Search over 8 crystals of three elements for a lattice thermal conductivity at 300 K of 9.02 W/(m K), within 2.00 W/(m K). Method: PET-OMat-S+D3(BJ). Program: UPET 0.3.1. One candidate per run. The table below gives the Debye temperature of every candidate. These values come from earlier calculations.

| candidate | structure | elastic Debye temperature (K) |
|---|---|---|
| Al5AsP4 | Imm2 | 494.16 |
| Ga4In3Sb7 | R3m | 204.48 |
| In5AsP4 | Imm2 | 274.34 |
| CsZnSb | P-6m2 | 188.95 |
| CsZnP | P-6m2 | 234.07 |
| Al3As2P | P3m1 | 418.30 |
| YScN2 | P-4m2 | 393.56 |
| Ga3InSb4 | P-43m | 224.89 |

For crystals of three elements, Debye temperature and lattice thermal conductivity at 300 K mostly rise together: a higher Debye temperature, a higher lattice thermal conductivity at 300 K. This guides which candidate comes next.

The first candidate is In5AsP4. Its lattice thermal conductivity at 300 K is 32.07 W/(m K). Too high, so the search moves to a lower Debye temperature. CsZnSb has 188.95 K and gives 2.03 W/(m K). A linear estimate from the last two results gives a Debye temperature of about 208.82 K. The nearest candidate left is Ga4In3Sb7 (204.48 K). Result: 6.47 W/(m K). Too low, so the search moves to a higher Debye temperature. Ga3InSb4 has 224.89 K and gives 11.78 W/(m K). Status: no match. Expected Debye temperature range: 204.48 K to 224.89 K, from the results so far and the search rule. Untried candidates in this range: none. Closest result: Ga4In3Sb7, with 6.47 W/(m K).